Among 12 films that contain silicon, one with a work function of 4.91 eV, within 0.05 eV, is sought. The work function is obtained with PBEsol in VASP, one candidate per run. The following values of the mean nearest-neighbour distance come from earlier calculations on the candidates.

| candidate | crystal structure | film | mean nearest-neighbour distance (Å) |
|---|---|---|---|
| SrAl2Si2(11-20) | P-3m1 | 6.3 Å | 2.6062 |
| WMoSi2Ge2(110) | C2/m | 12.0 Å | 2.5794 |
| YNi2Si2(100) | I4/mmm | 7.9 Å | 2.3700 |
| ZrSi(001) | Pnma | 10.6 Å | 2.5626 |
| BaPtSi3(100) | I4mm | 4.4 Å | 2.6009 |
| CoPtSi2(010) | Pmc2_1 | 11.8 Å | 2.2799 |
| CdCoIrSi(110) | P4mm | 8.0 Å | 2.4430 |
| WMoSi4(100) | Cmmm | 6.8 Å | 2.5435 |
| NiIrSi2(100) | Pmn2_1 | 5.2 Å | 2.2922 |
| NbMoSi4(0001) | – | 9 Å, Mo at the surface | 2.5101 |
| Ni4SiGe(100) | Pmn2_1 | 3.7 Å | 2.3591 |
| ZrTi2Si3(100) | – | 11 Å, Zr at the surface | 2.6469 |

The candidates are films that contain silicon. For such films that contain silicon, earlier results link a larger mean nearest-neighbour distance with a smaller work function in most cases. The choice relies on this link. The first calculation, for Ni4SiGe(100), yields a work function of 4.83 eV. Since the value is below the target, a crystal with a smaller mean nearest-neighbour distance is chosen next. This is NiIrSi2(100) (2.2922 Å), which gives 4.88 eV. The value falls inside the tolerance. This is the crystal the search was for.